Target: an ionisation energy of 6.718 eV, within 0.100 eV. The candidates are 11 films with (11-20) faces that contain oxygen. Their ionisation energy is calculated one by one with r2SCAN+D3(BJ)-ATM in the unnamed code.

Each candidate already has a calculated band gap. The values are as follows.

| candidate | crystal structure | film | band gap (eV) |
|---|---|---|---|
| Sc6TeO12(11-20) | R-3 | 9.2 Å | 3.8 |
| KBrO3(11-20) | R3m | 11.8 Å | 4.5 |
| CuScO2(11-20) | R-3m | 8.0 Å | 2.5 |
| LaYO3(11-20) | P-3m1 | 3.8 Å | 3.3 |
| Y2O3(11-20) | P-3m1 | 11.0 Å | 3.3 |
| MgSnO3(11-20) | R-3 | 5.3 Å | 2.6 |
| RbBrO3(11-20) | R3m | 12.3 Å | 4.5 |
| KSrCO3F(11-20) | P-6m2 | 13.1 Å | 4.3 |
| AlGaCu2O4(11-20) | P-3m1 | 7.4 Å | 1.2 |
| LiTaO3(11-20) | R3c | 5.2 Å | 4.5 |
| SrTa2O6(11-20) | P-31m | 5.3 Å | 4.9 |

The candidates are films with (11-20) faces that contain oxygen. For such films with (11-20) faces that contain oxygen, earlier results link a larger band gap with a higher ionisation energy in most cases. The choice relies on this link. Sc6TeO12(11-20) is calculated first. Its ionisation energy is 5.462 eV. The result is below the target. So a crystal with a larger band gap comes next: SrTa2O6(11-20), at 4.9 eV. It yields 6.945 eV. The result is too high. Next comes KBrO3(11-20), with a smaller band gap of 4.5 eV. Its value is 6.770 eV. It matches the target of 6.718 eV. The search stops after three runs.